The aim here is to find the share of In replaced by Ga at which the lattice parameter a of InS (single layer) reaches 3.71 Å, within 0.01 Å. This is done with calculations using MS2 in GPAW. It should be kept in mind that runs are possible only at 0, 25, 50, 75 and 100 %.

The first run, at 100 %, gives 3.60 Å.

Since the first result was too low and it came from the setting at the very end of the range, the search had to move in the only direction left. This led to 50 %, which gave 3.71 Å.

This meets the target of 3.71 Å within the tolerance, and the search ends.